### Finding a crystal with a given volume per atom among crystals that contain chromium

Using PBEsol in Quantum ESPRESSO, we look through 12 crystals that contain chromium one by one for a volume per atom of 17.5 Å³, within 0.3 Å³. The mean atomic mass of all candidates is already available, as shown in the following table.

| candidate | structure | mean atomic mass (u) |
|---|---|---|
| MnCr3Se4 | P2/m | 65.9 |
| CrCoTeSe | P3m1 | 79.4 |
| Nb3CrC2N2 | Cm | 47.8 |
| CrGe | P2_13 | 62.3 |
| CrFeB8 | P2/m | 19.4 |
| TaCrN2 | P4/mmm | 65.2 |
| Nb2CrCN2 | Imm2 | 46.3 |
| TaCrMo2N4 | P-6m2 | 60.1 |
| Cr2FeO4 | spinel | 32.0 |
| CrMoSi2 | P2_1 | 51.0 |
| CrPtTe2 | P-3m1 | 125.6 |
| CrMo | CsCl type | 74.0 |

Among crystals that contain chromium, a higher mean atomic mass has mostly gone with a larger volume per atom in earlier results. We use this to choose the next candidate.

1. A first calculation, for CrMoSi2, yields a volume per atom of 13.1 Å³.
2. The result is too low. Choosing a higher mean atomic mass, we take CrCoTeSe, whose mean atomic mass is 79.4 u, and get 17.7 Å³.

This is the crystal in question, found after two runs.